# What strain along [110] under uniaxial stress gives ZnNi (P4/mmm) the uniaxial stress we want?

The aim is to find the strain along [110] under uniaxial stress that gives ZnNi (P4/mmm) a uniaxial stress of 0.5 GPa, within 0.1 GPa. This is worked out with a series of calculations using optB88-vdW in CP2K. Runs are possible at -1, -0.5, +0.5 and +1 %, and at no other settings.

A first calculation at -1 % yields -1.1 GPa. Physics gives a clear hint here, since more stretching needs more tensile stress. As the value so far is too low, the next step is +0.5 %, which yields 0.5 GPa. This meets the target of 0.5 GPa within the tolerance, so no further runs are needed. In all, the search took two runs.